## Which of the crystals that contain lithium meets a target band gap

Here we search 15 crystals that contain lithium for a band gap of 8.50 eV, to within 0.30 eV. Each candidate is calculated in turn with r2SCAN+D3(BJ), using GPAW 26.7.0. From previous calculations, the mean nearest-neighbour distance of every candidate is known. The table lists them.

```
candidate	structure	mean nearest-neighbour distance (Å)
LiCd2Ge	F-43m	2.9059
Li6IBrCl4	Cmmm	2.5139
KLi2Sb	Heusler	3.0786
Ca4Li5Al3	P2/m	3.0217
LiGaC	half-Heusler	2.1460
LiIn	CsCl type	2.8893
LiAuI4	P2_1/c	2.7251
LiCuBr2	P-4m2	2.4918
LiF	wurtzite	1.8552
Li2O	antifluorite	1.9842
LiF	rock salt	2.0022
Li2AlGaC2	P-4m2	2.1233
Li2CuAs	Heusler	2.5610
Li3In	Fm-3m	2.8418
Li2TlSb	Heusler	3.0167
```

For crystals that contain lithium, earlier data suggest the mean nearest-neighbour distance and the band gap mostly move in opposite directions: a larger mean nearest-neighbour distance usually means a smaller band gap. This steers the search.

The first candidate is LiIn, with a band gap of 0.00 eV. Since the value falls short, we turn to LiF (wurtzite), with a smaller mean nearest-neighbour distance of 1.8552 Å. The result is 8.49 eV. This crystal fits the target, and the search ends here.